Problem: at which thickness of a hydrogen-capped film with (10-10) faces does the band gap of Ge (P6_3/mmc) reach 1.02 eV, to within 0.05 eV? We answer this with LDA calculations in GPAW 26.7.0. Keep in mind that the geometries come from an r2SCAN relaxation carried out beforehand. Keep in mind that calculations are available only at 3.5, 6.9, 10.4 and 13.9 Å, so the answer has to be one of these settings.

The first run, at 10.4 Å, gives 0.66 eV.

Too low. To learn which direction helps, we make a second run at 6.9 Å and obtain 0.99 eV.

That is within the tolerance, which ends the search after two runs.